I look among 12 crystals that contain niobium for one with a formation energy of −1.625 eV/atom, within 0.060 eV/atom. Each candidate is calculated separately with TM in VASP.

Earlier calculations give the mean nearest-neighbour distance for each candidate, as listed here.

| candidate | mean nearest-neighbour distance (Å) |
|---|---|
| NbPd2 (I4/mmm) | 2.7401 |
| NbPt (Pmma) | 2.7763 |
| TaNbN2 (Pmma) | 2.2041 |
| NbCo2 (cubic Laves) | 2.4920 |
| TaNbIn2O8 (P2) | 1.9624 |
| Ta2NbVN4 (Pmm2) | 2.1720 |
| Nb2W (I4/mmm) | 2.7861 |
| ZrTiNbN3 (Imm2) | 2.1710 |
| TaNbN2 (Pmm2) | 2.2182 |
| NbVN2 (Pmm2) | 2.1312 |
| Nb3Ge (Pm-3n) | 2.6374 |
| NbMoN2 (P-6m2) | 2.1966 |

To pick candidates, I rely on what earlier results show for crystals that contain niobium: those with a larger mean nearest-neighbour distance mostly have a higher formation energy.

I start with TaNbN2 (Pmm2). The calculation gives −1.276 eV/atom.

I need a lower value, so I go to a crystal with a smaller mean nearest-neighbour distance. For ZrTiNbN3, with 2.1710 Å, I get −1.593 eV/atom.

With this result I have found the crystal I was looking for.